### Elastic constant C12 as the selection criterion among crystals of space group P3m1

The aim was to find which of 8 crystals of space group P3m1 had an elastic constant C12 of 120.4 GPa, within 4.0 GPa. The elastic constant C12 was calculated for one candidate at a time with PBEsol in the unnamed plane-wave code. For reference, the candidates' formation energies from earlier calculations were as follows.

| candidate | formation energy (eV/atom) |
|---|---|
| AgPdSnSb | -0.2618 |
| Sc3GaIn2N6 | -0.9544 |
| AlNiRh | -0.3554 |
| Ta2Nb2CN | -0.7883 |
| Zn3Te2Se | -0.4672 |
| Si4GeC | 0.2932 |
| TiTaSi2C4 | -0.0650 |
| ZrHf2TaN4 | -1.6993 |

Among crystals of space group P3m1, a higher formation energy had mostly gone with a lower elastic constant C12 in earlier results. The search used this as a guide, within crystals of space group P3m1 only.

The first candidate was Sc3GaIn2N6, with a calculated elastic constant C12 of 127.0 GPa.

Above target, so the search moved to a higher formation energy: Ta2Nb2CN (-0.7883 eV/atom) gave 152.6 GPa.

Ta2Nb2CN did not follow the rule of thumb: its result moved away from the target. Factors besides the formation energy played a part, and further candidates were calculated. Since the value exceeded the target, AlNiRh was chosen for its higher formation energy of -0.3554 eV/atom. Its result was 123.5 GPa.

It matched 120.4 GPa within the tolerance, which identified it as the crystal looked for. The search took three runs.